**Adjusting biaxial strain in the (001) plane to bring ZrHfO4 (P-4m2) to a target density**

For ZrHfO4 (P-4m2) I look for the biaxial strain in the (001) plane that brings the density to 7.70 g/cm³, give or take 0.02 g/cm³, using MACE-MPA-0 in MACE 0.3.16. I can only run the calculations at -1.2, 0, +1.2 and +2.4 %.

The first setting I try is 0 %. Result: 8.01 g/cm³. The value so far is too high. Since stretching a crystal usually lowers its density, I moved to +2.4 %, which gives 7.70 g/cm³. This is close enough to 7.70 g/cm³, and the search ends.